This section searches for the biaxial strain in the (001) plane that brings the density of CaCdO2 (P4/mmm) to 5.449 g/cm³, within 0.010 g/cm³. All runs use PBE in Quantum ESPRESSO 7.5. The calculations are possible at 0, +1.2, +2.4 and +3.6 % and at no other setting.

We start at 0 % and obtain 5.534 g/cm³. The current value is too high, and stretching a crystal usually lowers its density. The next setting is therefore +1.2 %. It returns 5.451 g/cm³. The result falls within the tolerance, so no further run is needed.